This entry searches 12 crystals of space group P1 that contain sulfur for a volume per atom of 23.17 Å³. A deviation of 0.20 Å³ is accepted. Each candidate is calculated in turn with PET-OMat-S+D3(BJ) in UPET.

The table gives the known mean atomic mass for every candidate.

| candidate | mean atomic mass (u) |
|---|---|
| ZrHfS4 | 66.3 |
| MgZn2HgSe2S2 | 72.2 |
| In4Cu4TeSe3S4 | 75.4 |
| ZnCd4HgSe5S | 95.2 |
| In4Cu4Te3SeS4 | 81.5 |
| SnSeS | 76.6 |
| InCuTeS | 84.5 |
| Mg3Zn3Hg2Se4S4 | 69.6 |
| Zn10TeSe3S6 | 60.5 |
| Zn10Te3SeS6 | 65.4 |
| Ga3InS6 | 51.6 |
| Bi6Sb2Te10SeS | 144.2 |

This search draws on earlier results for crystals of space group P1 that contain sulfur. In those, the volume per atom was mostly larger when the mean atomic mass was higher. The next candidate is chosen accordingly.

Candidate one is ZnCd4HgSe5S. The calculated value is 27.15 Å³. The target is lower. Hence Zn10Te3SeS6 is tried, whose mean atomic mass is lower at 65.4 u. Its value is 22.12 Å³. If the last two results are joined by a straight line, the target corresponds to a mean atomic mass of roughly 71.6 u. Among those not yet calculated, MgZn2HgSe2S2 (72.2 u) is nearest, and the result is 23.26 Å³. With this result the search is complete after three runs. This crystal is the answer.